Search over biaxial strain in the (001) plane for a set volume per atom of GaPN2O (Cm)

Aim: find the biaxial strain in the (001) plane at which GaPN2O (Cm) has a volume per atom of 12.701 Å³ (tolerance 0.060 Å³). Method: SevenNet-0, run in SevenNet 0.13.0. The available settings are -3, -1.5, 0, +1.5 and +3 %. No runs are possible between or beyond them.

First run at 0 %: 12.279 Å³. The result is too low, and stretching a crystal usually gives it more volume. Moved to +3 % accordingly, which gives 12.864 Å³. Drawing a straight line through the last two points puts the target near +2.2 %. The closest setting on offer is +1.5 %. Result: 12.569 Å³. Neither +1.5 % nor +3 % is within tolerance, though the target (12.701 Å³) lies between their results and the two are neighbouring settings. The closer of the two is +1.5 %, with 12.569 Å³. By straight-line interpolation the target would be reached near +2.2 %.

All runs described above are listed below in the order in which they were made.

| strain (%) | volume per atom (Å³) |
|---|---|
| 0 | 12.279 |
| 3 | 12.864 |
| 1.5 | 12.569 |